Looking among 9 crystals that contain magnesium for a shear modulus of 66 GPa within 2 GPa. Shear modulus is calculated for one candidate at a time, with PBEsol in VASP 6.6.1. Each candidate already has a calculated volume per atom, listed below.

| candidate | structure | volume per atom (Å³) |
|---|---|---|
| Mg2RuH6 | Fm-3m | 7.874 |
| Mg3Zn2CdSe6 | P3m1 | 25.211 |
| Mg3NiO4 | Pm-3m | 9.072 |
| Mg3As2 | C2/m | 21.018 |
| Mg2AlAgS4 | I-42m | 21.590 |
| Na4Mg3ZnAs4 | I-42m | 21.982 |
| LiMg2Ag3 | P-3m1 | 16.940 |
| Li3Mg | Fm-3m | 19.954 |
| Mg4Te3S | Pm-3m | 23.865 |

Earlier results for crystals that contain magnesium show that those with a larger volume per atom mostly have a lower shear modulus. This guides the choice. Start with Mg3NiO4. Its shear modulus is 116 GPa. The result is too high, so Li3Mg follows, its volume per atom larger at 19.954 Å³. Result 7 GPa. The result is too low, so LiMg2Ag3 follows, its volume per atom smaller at 16.940 Å³. Result 25 GPa. The search stops here. Judging by the results so far and the rule that guided the search, the wanted crystal has a volume per atom between 9.072 Å³ and 16.940 Å³. None of the candidates not yet tried is in that range. The closest so far is LiMg2Ag3, with 25 GPa.